Finding the strain along [0001] under uniaxial stress that gives Bi3Se4 (R-3m) a chosen transverse strain

This section searches for the strain along [0001] under uniaxial stress that gives Bi3Se4 (R-3m) a transverse strain of −0.31 %, within 0.04 %, using r2SCAN+D3(BJ) in VASP. Calculations are available only at the following settings: -2, -1, +1 and +2 %.

The search begins with a run at +2 %, which gives −0.40 %.

So far the result is too low, and a crystal that is stretched in one direction usually shrinks across it. The search therefore moves to +1 %, on the side that corrects this, and obtains −0.20 %.

The search ends without a setting inside the tolerance. The target of −0.31 % falls between the results of +1 % and +2 %, two neighbouring settings, but neither lands close enough. The better of them is +2 %, at −0.40 %. Linear interpolation between the two results gives about +1.5 % for the target.